Aim: find the strain along [110] under uniaxial stress at which Mn3AlC (Pm-3m) has a volume per atom of 11.20 Å³ (tolerance 0.01 Å³). Method: MACE-MPA-0, run in MACE. Possible settings for the runs: -2.4, -1.6, -0.8 and 0 % only.

Run 1, at 0 %, gives 11.29 Å³.

The result is too high, and stretching a crystal usually gives it more volume. Moved to −1.6 % accordingly, which gives 11.20 Å³.

Inside the tolerance, so search finished. Total: two runs.